At which strain along [0001] under uniaxial stress does the Fermi velocity of NiAs (NiAs type) reach 5.847 ×10⁵ m/s, to within 0.020 ×10⁵ m/s? We answer this with PBEsol calculations in the unnamed code. Runs are possible only at the following settings: -1.5, -0.75, 0, +0.75 and +1.5 %.

The first run, at 0 %, gives 5.749 ×10⁵ m/s. This is too low, and one run does not tell us which way to go. A second run at +1.5 % gives 5.965 ×10⁵ m/s. A straight line through the last two runs reaches the target at about +0.68 %. The nearest available setting is +0.75 %, which gives 5.851 ×10⁵ m/s. This result is close enough to 5.847 ×10⁵ m/s, so we stop here.